Calculations with GFN1-xTB in tblite 0.8.0 are used to establish the biaxial strain in the (0001) plane that gives WS2 (P6_3/mmc) an effective hole mass of 0.578 mₑ, to within 0.004 mₑ. The available settings are restricted to 0, +1.2, +2.4 and +3.6 %.

Starting at 0 %, the calculation yields 0.640 mₑ.

At the outermost setting used in the first run, the value came out too high, which leaves only the settings on one side. Of these, +1.2 % is taken next and gives 0.603 mₑ.

On a straight line through the last two results the target lies near +2.0 %. This is approximated by +2.4 %, which gives 0.576 mₑ.

With this result inside the tolerance, the search is complete after three runs.